Which of 10 crystals that contain bismuth has a minimum direct gap of 1.5 eV, within 0.1 eV? The minimum direct gap was calculated with PBEsol in the unnamed plane-wave code, one candidate at a time.

Previous calculations already provide the formation energy for all candidates. They are collected in the table.

| candidate | structure | formation energy (eV/atom) |
|---|---|---|
| LaAl2BiO6 | P4_2/mcm | -2.7691 |
| LaAl2BiO6 | R32 | -2.7750 |
| NbSn2BiO6 | Amm2 | -1.6703 |
| CrBiO3 | R3c | -1.6109 |
| Bi2SCl2O | P-4m2 | -0.8072 |
| Ba3Na3BiP2 | P-6 | -0.7804 |
| BiBrO | Pnma | -1.1584 |
| RbKBi2F8 | P2/m | -2.5768 |
| BaBiAsO6 | P312 | -1.6176 |
| CaBiAsO6 | P312 | -1.6092 |

For crystals that contain bismuth, previous calculations suggest a simple rule: where the formation energy is higher, the minimum direct gap is mostly smaller. The next candidate is picked accordingly. A first calculation for LaAl2BiO6 (R32) yields a minimum direct gap of 2.8 eV. Since the value is too high, the next candidate should have a higher formation energy. That is NbSn2BiO6, at -1.6703 eV/atom, and it yields 2.2 eV. That is too high, so a crystal with a higher formation energy comes next: BiBrO, with a formation energy of -1.1584 eV/atom. It gives 2.8 eV. With BiBrO the value went the wrong way, contrary to the rule of thumb. Clearly the formation energy does not decide everything, and the search goes on. Since the value is too high, the next candidate should have a higher formation energy. That is Ba3Na3BiP2, at -0.7804 eV/atom, and it yields 0.5 eV. The last two results, joined by a straight line, suggest a formation energy of about -0.9447 eV/atom. The nearest candidate still available is Bi2SCl2O at -0.8072 eV/atom. It gives 1.5 eV. So this is the crystal we were after, and no further candidates need checking.